Which of 11 crystals of space group P4/mmm has an elastic constant C13 of 91 GPa, within 4 GPa? The elastic constant C13 is calculated one candidate at a time with PET-MAD-S 1.6 in UPET.

Earlier calculations provide the formation energy for all candidates. They are listed here.

```
candidate   formation energy (eV/atom)
YSc2As3                        -1.6488
CsKF2                          -2.8571
Al2PN                          -0.2819
K2CaZnF6                       -3.2702
Cs2AuPCl6                      -1.2230
GaBiN2                          0.6693
BaSrLi2Cl6                     -2.4763
Al2PtRu                        -1.0041
Hf2SeSCl4                      -1.6732
NaCuICl                        -1.0162
Sc2CN                          -1.2512
```

Earlier results for crystals of space group P4/mmm show that those with a higher formation energy mostly have a higher elastic constant C13. This guides the choice. The search begins with CsKF2. The calculated elastic constant C13 is 10 GPa. This is too low. A crystal with a higher formation energy is next: NaCuICl, with -1.0162 eV/atom. It gives 16 GPa. The result falls short of the target. We move to Al2PN, with a higher formation energy of -0.2819 eV/atom, and get 89 GPa. That is within the tolerance, so this crystal is the one sought. The search took three runs.